To locate the strain along [100] under uniaxial stress that brings the mean nearest-neighbour distance of SiGeO4 (Cmmm) to 1.853 Å (tolerance 0.002 Å), we carried out a series of rigid-ion Morse calculations with LAMMPS. Calculations are available only at the following settings: -2.4, -1.2, 0, +1.2 and +2.4 %.

The first setting, -2.4 %, gives a value of 1.812 Å. Because stretching a crystal usually moves its atoms apart, a value that is too low indicates on which side the target lies. The next run was therefore made at -1.2 % and yielded 1.823 Å. A linear estimate from the last two results places the target near +2.1 %. At the closest available setting, +2.4 %, we obtain 1.852 Å. The tolerance is thus satisfied, and the search terminates after three runs.